### Going through films that contain oxygen to match a minimum direct gap

Here we have 12 films that contain oxygen, and we want the one whose minimum direct gap is 1.0 eV, give or take 0.2 eV. The minimum direct gap of each candidate gets calculated with PBEsol in VASP, one after the other.

From earlier calculations we already know the mean nearest-neighbour distance of each candidate:

| candidate | crystal structure | film | mean nearest-neighbour distance (Å) |
|---|---|---|---|
| LiBeBO3(010) | P-1 | 4.0 Å | 1.489 |
| ScAlGa2O6(100) | – | 12 Å, Sc at the surface | 1.855 |
| BeO(11-20) | wurtzite | 8.1 Å | 1.587 |
| Sr2HfTiO6(100) | I4/m | 8.4 Å | 2.038 |
| Ti4SeO7(100) | – | 12 Å, Se at the surface | 1.882 |
| MgSiO3(11-20) | R3c | 4.8 Å | 1.779 |
| BaO2(001) | I4/mmm | 3.4 Å | 1.933 |
| LuTaO4(010) | P2/c | 5.4 Å | 1.937 |
| GaAgO2(11-20) | R-3m | 4.5 Å | 1.916 |
| LaCuO2(11-20) | R-3m | 5.7 Å | 1.911 |
| SiO2(110) | C222_1 | 8.7 Å | 1.617 |
| SrBi2O6(11-20) | P-31m | 11.2 Å | 2.121 |

Because earlier results for films that contain oxygen show a larger mean nearest-neighbour distance mostly paired with a smaller minimum direct gap, the mean nearest-neighbour distance guides which candidate to try.

The search opens with LiBeBO3(010), with a minimum direct gap of 4.5 eV. That is too high, so a crystal with a larger mean nearest-neighbour distance comes next: ScAlGa2O6(100), with a mean nearest-neighbour distance of 1.855 Å. It gives 3.5 eV. The value is too high. A crystal with a larger mean nearest-neighbour distance is taken next, SrBi2O6(11-20) (2.121 Å), and gives 0.8 eV. That matches 1.0 eV, so the search ends here after three runs.